# Search over biaxial strain in the (0001) plane for a target density in EuSnN2 (P3m1)

Calculations with PBE in VASP were used to establish at which biaxial strain in the (0001) plane the density of EuSnN2 (P3m1) comes to 6.71 g/cm³, with a tolerance of 0.01 g/cm³. Only the settings -0.8, 0, +0.8 and +1.6 % can be used for the runs.

An initial calculation at +1.6 % resulted in 6.67 g/cm³. As the result is too low and stretching a crystal usually lowers its density, the search was moved accordingly. With 0 %, 6.75 g/cm³ was obtained. Joining the last two results by a straight line puts the target at roughly +0.80 %. At +0.8 %, the nearest available setting, the result was 6.71 g/cm³. This lies within the tolerance, and the search was completed.

The following table collects every run described in this section, ordered as they were made.

| strain (%) | density (g/cm³) |
|---|---|
| 1.6 | 6.67 |
| 0 | 6.75 |
| 0.8 | 6.71 |